Screening crystals that contain yttrium by band gap

Here, 11 crystals that contain yttrium are candidates. One of them should have a band gap of 1.97 eV, within 0.20 eV. The candidates are calculated one by one with r2SCAN, using VASP. For the structures, an earlier relaxation with PBE+D3(BJ) was used.

The candidates are listed below, with their known mean atomic mass.

```
candidate	mean atomic mass (u)
YScO3 (P3m1)	36.4
Y2Se3 (R-3m)	82.9
YAl2N3 (P-3m1)	30.8
YCI (C2/m)	75.9
LaYGeI2 (R3m)	110.8
YIO (P4/nmm)	77.3
YAsTe2Se2 (P-6m2)	96.2
YTaSe6 (Pm)	93.0
YNbSe4 (P2/m)	82.9
YAlO3 (R3m)	32.8
YTaBr7Cl (P1)	86.5
```

The choice is guided by earlier results for crystals that contain yttrium. In these, a higher mean atomic mass mostly went with a smaller band gap. A first calculation is made for YIO. It gives 3.87 eV. The result is too high. A higher mean atomic mass is therefore sought. LaYGeI2 is chosen (110.8 u), and it gives 0.48 eV. From a straight line through the last two results, about 96.1 u is expected for the mean atomic mass. YAsTe2Se2 is nearest among those left, with 96.2 u. It gives 0.00 eV. The rule of thumb fails for YAsTe2Se2. Its result lies further from the target. The mean atomic mass alone is not enough. The search proceeds. With the value below the target, we moved to Y2Se3, whose mean atomic mass of 82.9 u is lower, and found 1.93 eV. The crystal sought has therefore been found.